Which of 11 crystals that contain tantalum reaches a maximum zone-centre phonon frequency without LO shift of 414 cm⁻¹, within 10 cm⁻¹? To answer this, the maximum zone-centre phonon frequency without LO shift is calculated with PET-OMAD-S in UPET 0.3.1, one candidate after another.

Previous calculations supply the mean nearest-neighbour distance of all candidates considered here, which are listed in the following table.

| candidate | structure | mean nearest-neighbour distance (Å) |
|---|---|---|
| TiTaCN | P3m1 | 2.187 |
| Ta2P3 | Pnma | 2.501 |
| TaAl2 | P6/mmm | 2.643 |
| TiTaNb2C4 | I-4m2 | 2.187 |
| TaAl2W5 | P-4m2 | 2.561 |
| TiTa2N | P4/nmm | 2.213 |
| Ta6AlSnC4 | P-6m2 | 2.301 |
| Ti2TaNbSi8 | Amm2 | 2.498 |
| TaCo2Rh | P4/mmm | 2.597 |
| Hf2TaVSi4 | Pmmm | 2.567 |
| TaN | NiAs type | 2.222 |

Among crystals that contain tantalum, a larger mean nearest-neighbour distance has mostly gone together with a lower maximum zone-centre phonon frequency without LO shift in earlier results, which provides a guide for the search.

The search opens with Hf2TaVSi4, for which the maximum zone-centre phonon frequency without LO shift comes to 381 cm⁻¹. Since this is too low, a crystal with a smaller mean nearest-neighbour distance is taken next: Ti2TaNbSi8, with a mean nearest-neighbour distance of 2.498 Å, which gives 455 cm⁻¹. A linear estimate from the two latest results gives a mean nearest-neighbour distance of about 2.536 Å for the target, and TaAl2W5, which at 2.561 Å comes nearest among the remaining crystals, gives 335 cm⁻¹. A linear estimate based on the last two results suggests a mean nearest-neighbour distance of about 2.520 Å. Of the remaining crystals, Ta2P3 (2.501 Å) lies nearest to this, and its result is 413 cm⁻¹. With this result, the crystal in question is identified as the one that was sought, after four runs in total.